## Finding the biaxial strain in its plane that gives CrWGe2Te6 (single layer) a chosen film height

This search uses PBEsol in GPAW to find the biaxial strain in its plane at which CrWGe2Te6 (single layer) reaches a film height of 3.28 Å within 0.02 Å. Only a fixed set of settings is available for the runs, namely 0, +1.2, +2.4 and +4.8 %.

Our first calculation is at +2.4 %. The result is 3.34 Å.

The value is above the target. With only one point we cannot yet say in which direction to move, so we try +1.2 % next and get 3.38 Å.

Assuming the result changes linearly through the last two runs, the target lies at about +4.2 %. Using the nearest possible setting, +4.8 %, we obtain 3.24 Å.

The search ends without a setting that meets the target. The target of 3.28 Å lies between the results for +2.4 % and +4.8 %, which are neighbouring settings, but neither result is within the tolerance. The closer of the two is +4.8 %, with 3.24 Å. A straight line between the two results reaches the target at about +3.8 %.